## Lu2Al8Co (P4/mmm): setting the lattice parameter c by means of pressure

At which pressure does Lu2Al8Co (P4/mmm) attain a lattice parameter c of 10.8321 Å, within a tolerance of 0.0200 Å? Calculations with PBEsol in VASP are used to answer this. The set of admissible settings is restricted to 0, 3, 6 and 12 GPa.

Starting at 0 GPa, the value obtained is 10.9390 Å.
The present value is too high. As pressure usually shortens the lattice parameters, the appropriate next setting is 6 GPa. The calculation at this setting gives 10.7369 Å.
From the last two points, a linear estimate puts the target at roughly 3.2 GPa. Using 3 GPa, the nearest available setting, the calculation gives 10.8318 Å.
This value agrees with the target of 10.8321 Å within the tolerance, so no further run is required.